### Screening crystals that contain zinc for a given effective electron mass

Among 16 crystals that contain zinc, which reaches an effective electron mass of 0.199 mₑ to within 0.020 mₑ? Calculations with VASP 6.6.1 at the r2SCAN level, one crystal at a time, decide it.

From earlier calculations, the candidates have the following band gaps:

| candidate | band gap (eV) |
|---|---|
| Zn3HgSe4 (Cm) | 0.97 |
| ZnSiN2 (Pna2_1) | 3.90 |
| Zn5HgTe6 (Pm) | 1.19 |
| MgZnCd2Te4 (Pm) | 1.49 |
| ZnSnAs2 (I-42d) | 0.33 |
| Ti2ZnGeO6 (R3) | 1.64 |
| Sc2ZnSnN4 (Pm) | 1.20 |
| Mg3Zn5Se8 (Pm) | 2.32 |
| ZnTe (P3m1) | 1.80 |
| Zn3HgTe3Se (Cm) | 0.74 |
| Zn4SiSnO8 (I-4) | 2.34 |
| Zn4TeS3 (Cm) | 1.39 |
| ZnAlNO (Pmc2_1) | 2.50 |
| Zn2Hg2SeS3 (R3m) | 0.57 |
| Ca2ZnAs2 (I4/mmm) | 0.53 |
| Zn3CdSe3S (R3m) | 1.68 |

Among crystals that contain zinc, a larger band gap has mostly gone with a larger effective electron mass in earlier results. The choice follows this.

For Zn3HgSe4, the first candidate, the result is 0.091 mₑ.

Below the target, hence Sc2ZnSnN4 next, whose band gap of 1.20 eV is larger. Result: 0.204 mₑ.

That matches 0.199 mₑ within tolerance, and this crystal is the one looked for, found after two runs.